### Tuning the minimum direct gap of ZnS (zinc blende) by biaxial strain in the (001) plane

This section determines, by calculation with PBE+D3 in CP2K, the biaxial strain in the (001) plane that gives ZnS (zinc blende) a minimum direct gap of 1.971 eV to within 0.010 eV. At settings other than -1.5, 0, +1.5 and +3 %, no runs could be done.

The first run, at 0 %, gives 2.091 eV.

Being too high, the result calls for a change of setting whose direction is not yet known. The run at −1.5 % gives 2.098 eV.

Since the result departed from the target, the direction is reversed and the next run is at +3 %. It yields 1.850 eV.

Drawing a straight line through the two most recent results gives an estimate of about +0.8 %. At the nearest available setting, +1.5 %, the value is 1.965 eV.

This lies within the tolerance, and the search ends after four runs.

Each of the runs discussed above appears in the table below, in order of execution.

<table>
<tr><th>strain (%)</th><th>minimum direct gap (eV)</th></tr>
<tr><td>0</td><td>2.091</td></tr>
<tr><td>−1.5</td><td>2.098</td></tr>
<tr><td>3</td><td>1.850</td></tr>
<tr><td>1.5</td><td>1.965</td></tr>
</table>